**Dependence of the density of Ta3VSe10 (Amm2) on the pressure**

The aim is to find the pressure at which the density of Ta3VSe10 (Amm2) reaches 5.535 g/cm³, within 0.010 g/cm³. Calculations with PBEsol in VASP 6.6.1 are used to answer this. Calculations are available only at the settings 0, 0.5, 1 and 1.5 GPa.

A first calculation at 0 GPa gives a value of 5.248 g/cm³. It is established that pressure raises the density. Since the value so far is too low, the search moved to 1 GPa, where the calculation gave 5.446 g/cm³.

From the last two runs, a linear estimate puts the target at roughly 1.45 GPa. At 1.5 GPa, the nearest setting available, the result is 5.540 g/cm³. Since this value is within the tolerance of the target value, no further runs are needed.

Each run mentioned above appears in the table below, listed in the order of its calculation.

```
pressure (GPa)  density (g/cm³)
0                         5.248
1                         5.446
1.5                       5.540
```